At which strain along the line at right angles to a shortest lattice vector under uniaxial stress does the minimum direct gap of Ga2InTeSe2 (single layer) come to 1.52 eV, within 0.01 eV? The following runs with r2SCAN in GPAW 26.7.0 settle this. Only the settings 0, +1, +2 and +3 % can be used for runs.

A first run at 0 % yields 1.64 eV. With the first result too high and the first setting already at the edge of the range, there is only one direction left to search. Running +2 % next gives 1.52 eV. That is close enough to 1.52 eV to fall within the tolerance, and the search stops after two runs.